Finding the pressure that gives LaScO3 (P3m1) the wanted minimum direct gap

We looked for the pressure at which the minimum direct gap of LaScO3 (P3m1) comes to 3.86 eV, give or take 0.01 eV. All runs were done with PBEsol in Quantum ESPRESSO 7.5. The available runs cover 0, 3, 6 and 12 GPa, and nothing in between or beyond.

Starting at 0 GPa, we get 3.78 eV. At the end of the range, the first run gave a value that is too low. That leaves settings on one side only. Next is 6 GPa, which gives 3.93 eV. A linear estimate from the last two runs points to about 3.2 GPa. We use 3 GPa, the closest setting available, and get 3.86 eV. This lands within the tolerance around the target of 3.86 eV, so no further runs are needed.